### Tuning of ZrPtS4 (P3m1) toward a target density by means of the strain along [0001] under uniaxial stress

The strain along [0001] under uniaxial stress at which the density of ZrPtS4 (P3m1) reaches 5.722 g/cm³, within 0.006 g/cm³, is determined from calculations with PET-OMat-S+D3(BJ) in UPET 0.3.1. The settings accessible to the calculations are restricted to -0.8, 0, +0.8 and +1.6 %.

The initial run is performed at 0 % and gives 5.700 g/cm³. It is known that stretching a crystal usually lowers its density. With the value so far too low, -0.8 % was therefore calculated next, giving 5.726 g/cm³. The result therefore agrees with the target of 5.722 g/cm³ within the tolerance, so no further runs were made. In total, two runs were required.